Task: find the number of layers at which the electron affinity of GaSe (P6_3mc) reaches 3.241 eV within 0.020 eV, using PBE0@PBE calculations in GPAW. The geometries come from an earlier relaxation with r2SCAN+D3(BJ). The search is restricted to the settings 1, 2, 3 and 4 layers.

The run at 4 layers comes out at 3.317 eV.

Since the first run, at an end setting, already gave a value that is too high, only one side is left. Next: 3 layers, giving 3.255 eV. This matches 3.241 eV within the tolerance. The search ends after two runs.